We looked for the strain along [0001] under uniaxial stress at which the density of MnSnSe3 (R3) comes to 5.479 g/cm³, allowing a tolerance of 0.007 g/cm³. Each run used PBE in VASP. Calculations are available only at the following settings: -2, -1, 0, +1 and +2 %.

The search begins at 0 %, which gives 5.499 g/cm³. The value so far is too high. Since stretching a crystal usually lowers its density, the next setting to try is +1 %, which gives 5.464 g/cm³. The search ends without a match. Settings 0 % and +1 % sit next to each other and bracket the target of 5.479 g/cm³, yet both miss it by more than the tolerance. Of the two, +1 % comes closest at 5.464 g/cm³, and linear interpolation puts the target at roughly +0.6 %.